At which strain along [001] under uniaxial stress does the minimum direct gap of ZrTi3O8 (P-4m2) reach 2.143 eV, within 0.006 eV? Calculations with PBE in SIESTA answer this. Keep in mind that the crystal can be computed at -3, -1.5, 0, +1.5 and +3 % only.

A first run is made at 0 %, and it gives 2.190 eV. The value lies above the target, but from one run we cannot tell which way to move. A run at -3 % gives 2.144 eV. This is within the tolerance of the target, so the search ends here.